**Reaching a set volume per atom in Al4SbPS3 (P-6m2) by adjusting the pressure**

For Al4SbPS3 (P-6m2), the pressure is varied until the volume per atom reaches 19.21 Å³ within 0.10 Å³. Each run is a PBE calculation in the unnamed plane-wave code. At present, the runs are limited to 0, 2, 4 and 8 GPa.

Starting at 0 GPa gives a value of 21.11 Å³. So far the result is too high, and pressure lowers the volume per atom. This points to 2 GPa as the next setting. It gives 20.53 Å³. A linear estimate from the previous two runs gives about 6.6 GPa. Next comes 8 GPa, the nearest available setting, with 19.19 Å³. With the target of 19.21 Å³ met within the tolerance, the search ends.

The table below lists every run described above, in the order in which they were made.

```
pressure (GPa)  volume per atom (Å³)
0                              21.11
2                              20.53
8                              19.19
```